Finding the biaxial strain in the (010) plane that gives Ti4Pb2O9F2 (C2/m) the wanted mean nearest-neighbour distance

The aim here is to find the biaxial strain in the (010) plane at which Ti4Pb2O9F2 (C2/m) has a mean nearest-neighbour distance of 1.979 Å, within 0.001 Å. The calculations use PBEsol in GPAW. Runs exist for -2, -1, 0, +1 and +2 % and for no other settings.

Starting at +2 %, we get 1.995 Å. So far the result is too high. We know that stretching a crystal usually moves its atoms apart, so the search moves to +1 %. That run gives 1.990 Å. The last two points, joined by a straight line, hit the target at about -1.2 %. At -1 %, the nearest setting on offer, the result is 1.980 Å. It is within the tolerance, so the search is done after three runs.

The table below lists every run from the text above, from first to last.

```
strain (%)  mean nearest-neighbour distance (Å)
2                                         1.995
1                                         1.990
-1                                        1.980
```